This entry seeks the share of F replaced by Cl at which EuF2 (fluorite) has a lattice parameter a of 6.46 Å. A deviation of 0.05 Å is accepted. The runs use PBEsol in VASP. Only the settings 0, 12.5, 62.5, 75 and 100 % are available for runs.

Run one is at 12.5 %. It gives 5.91 Å.

The result is too low. A second point is needed to find the direction. At 0 % the value is 5.75 Å.

A straight line through the last two runs reaches the target at about 55 %. The nearest available setting is 62.5 %. It gives 6.49 Å.

This lies within the tolerance, and the search ends.

The runs are summarized below. The rows follow the sequence of calculations.

<table>
<tr><th>share replaced (%)</th><th>a (Å)</th></tr>
<tr><td>12.5</td><td>5.91</td></tr>
<tr><td>0</td><td>5.75</td></tr>
<tr><td>62.5</td><td>6.49</td></tr>
</table>